This memo records a search for the pressure at which FeCoSi4 (R-3m) has a lattice parameter c of 18.239 Å, within 0.030 Å, using optB88-vdW in VASP. The set of permitted settings is 0, 5, 10 and 15 GPa. Runs outside this set are not possible.

Run 1 at 0 GPa: 18.627 Å. The current value is too high. Since pressure usually shortens the lattice parameters, the next run uses 5 GPa. It gives 18.472 Å. Continuing in the same direction, the run at 10 GPa gives 18.315 Å. The result moved toward the target but did not reach it, so the search continues to 15 GPa, which gives 18.177 Å. The results for the adjacent settings 10 GPa and 15 GPa enclose 18.239 Å, yet each lies outside the tolerance. The closest result belongs to 15 GPa and amounts to 18.177 Å. Joining the two results by a straight line gives an estimate of about 12.8 GPa for the target.